## Finding a match for a given shear modulus in crystals of three elements

This memo tracks a search over 12 crystals of three elements. Target shear modulus: 49 GPa, within 4 GPa. Runs use PET-OMat-S in UPET 0.3.1, one crystal at a time. Volume per atom for each candidate, known from earlier calculations:

\begin{tabular}{lrr}
\hline
candidate & structure & volume per atom (Å³) \\
\hline
AlNiCu & P3m1 & 12.4 \\
VCr4N5 & R-3m & 8.8 \\
Ta2Nb3C5 & P-6m2 & 11.7 \\
Pd2SiGe & Pmma & 15.3 \\
Co6Cu5Ru3 & P3m1 & 12.0 \\
La2Ni5Cu5 & Amm2 & 14.9 \\
TiNbC2 & P4/mmm & 10.9 \\
CoNi2Cu & P3m1 & 11.0 \\
Hg3Te2Se & Imm2 & 34.8 \\
GaInSb2 & P3m1 & 33.4 \\
Fe2Co5Ni & P4/mmm & 11.1 \\
NiRuGe2 & Pmc2\_1 & 14.3 \\
\hline
\end{tabular}

The choice follows a trend seen in earlier results. For crystals of three elements, those with a larger volume per atom mostly have a lower shear modulus. Start: Hg3Te2Se, with a shear modulus of 15 GPa. The value falls short. A crystal with a smaller volume per atom should help. GaInSb2, at 33.4 Å³, gives 21 GPa. Too low. Next is a crystal with a smaller volume per atom: Pd2SiGe, at 15.3 Å³. It gives 40 GPa. Below target. Next candidate: AlNiCu, whose volume per atom is smaller at 12.4 Å³. Result: 52 GPa. This is the crystal in question, and the search is done.